Question: for which biaxial strain in the (010) plane is the mean nearest-neighbour distance of Ba3HfTi2O9 (Amm2) equal to 2.104 Å, within 0.001 Å? I settle it with calculations at the PET-OMat-S level in UPET. For the calculations, I am limited to -2.25, -1.5, -0.75 and 0 %.

My first calculation is at 0 %, and the result is 2.116 Å. -0.75 % is the next setting I try, because the value is too high and stretching a crystal usually moves its atoms apart. It yields 2.111 Å.

A straight line through the last two runs reaches the target at about -1.80 %. The nearest available setting is -1.5 %, which gives 2.104 Å. I am now within the tolerance of the target and stop after three runs.